At which pressure does the volume per atom of Sr2ZrHfO6 (Amm2) come to 13.6 Å³, to within 0.1 Å³? Calculations with PET-MAD-S 1.6 in UPET 0.3.1 are used to find out. Only the settings 0, 2, 4 and 6 GPa can be run.

At 0 GPa, the calculated value is 14.1 Å³. The last value is too high. Because pressure lowers the volume per atom, the search moves to 4 GPa. The result there is 13.8 Å³.

A straight line through the last two runs reaches the target at about 6.7 GPa. The nearest available setting is 6 GPa, which gives 13.6 Å³. The result is within the tolerance, so no further runs are needed. Total: three runs.

The following table lists all runs in chronological order.

```json
[
  {"pressure (GPa)": 0, "volume per atom (Å³)": 14.1},
  {"pressure (GPa)": 4, "volume per atom (Å³)": 13.8},
  {"pressure (GPa)": 6, "volume per atom (Å³)": 13.6}
]
```